**Adjustment of the volume per atom of Si6GeSn (R3m) by biaxial strain in the (0001) plane**

At which biaxial strain in the (0001) plane does the volume per atom of Si6GeSn (R3m) come to 23.85 Å³, to within 0.07 Å³? Calculations with PBE in GPAW 26.7.0 are used to answer this. Calculations are available only at the following settings: 0, +1.2, +2.4 and +3.6 %.

The search begins at 0 %, where the result is 22.53 Å³. So far the result is too low. It is known that stretching a crystal usually gives it more volume. The search therefore moves to +1.2 %, which yields 22.97 Å³. From the last two runs, a linear estimate puts the target at about +3.6 %. Of the settings available, +3.6 % lies closest, and there the result is 23.84 Å³. This is close enough to the target of 23.85 Å³ to satisfy the tolerance. The search therefore ends, having required three runs.